### Tuning the band gap of ZrO2 (I4_1/amd) by strain along [001] under uniaxial stress

Goal: a band gap of 3.94 eV for ZrO2 (I4_1/amd), within 0.01 eV, by choice of strain along [001] under uniaxial stress. The runs are done with PBEsol in Elk 10.4.9. Only the settings -1, -0.5, 0, +0.5 and +1 % are available for runs.

The search begins at -0.5 %, with a result of 3.86 eV. Since the value is too low and the direction is unknown, we try -1 %. This gives 3.84 eV.

From the last two runs, a linear estimate gives roughly +1.50 %. The nearest setting is +1 %, with a result of 3.94 eV. The result lies within the tolerance, and the target of 3.94 eV is met after three runs.

For reference, the runs described so far appear below in the order they were made.

```
strain (%)  band gap (eV)
-0.5                 3.86
-1                   3.84
1                    3.94
```